Selecting from crystals of three elements by minimum direct gap

The target is a minimum direct gap of 1.30 eV, within 0.10 eV. The candidates are 12 crystals of three elements. Each run uses r2SCAN in the unnamed code on one candidate.

For each candidate, the mean nearest-neighbour distance is already known from previous calculations. The table collects these values.

```
candidate          mean nearest-neighbour distance (Å)
AgBF4 (Cmcm)                                     1.583
ScAgO2 (P6_3/mmc)                                2.085
Al4Sb3As (Amm2)                                  2.576
ZrSiO4 (Cmmm)                                    1.848
MoSnS4 (I-4)                                     2.279
In5As4P (Imm2)                                   2.611
CaZn5O6 (P3m1)                                   1.984
Li3SbO4 (I4/mmm)                                 2.003
YAlN2 (P3m1)                                     1.999
Sr3SnSe (P3m1)                                   3.216
Zn5Te2Se3 (R3m)                                  2.489
Mg8Se3S5 (P3m1)                                  2.476
```

For crystals of three elements, earlier results link mean nearest-neighbour distance and minimum direct gap. A higher value of one mostly comes with a lower value of the other. The choice of candidates follows this.

Candidate 1 is In5As4P, with a minimum direct gap of 0.24 eV. The value is below the target. The next candidate should have a smaller mean nearest-neighbour distance. MoSnS4 has 2.279 Å, and it gives 0.28 eV. The result is too low. So the search turns to a smaller mean nearest-neighbour distance. The choice is CaZn5O6, at 1.984 Å. Its result is 1.28 eV. The result matches the target of 1.30 eV within the tolerance. The search ends with this crystal.